Finding the biaxial strain in the (001) plane at which Ta2Pt3Se8 (Pbam) reaches a target band gap

We sought the biaxial strain in the (001) plane at which the band gap of Ta2Pt3Se8 (Pbam) reaches 1.772 eV, within 0.008 eV, using PBE0@PBE calculations in GPAW. Structural relaxation had been carried out beforehand with PBEsol. Within this study, runs can be made at -3, -2, -1 and 0 % and at no other setting.

We started at −1 %, which gives 1.921 eV. Being too high, the result alone does not indicate the way to go, so we tried −2 % next and obtained 1.861 eV.

Linear estimation from the last two results places the target near −3.5 %, so we ran −3 %, which yields 1.774 eV. The result agrees with the target of 1.772 eV within the tolerance, so the search stopped here.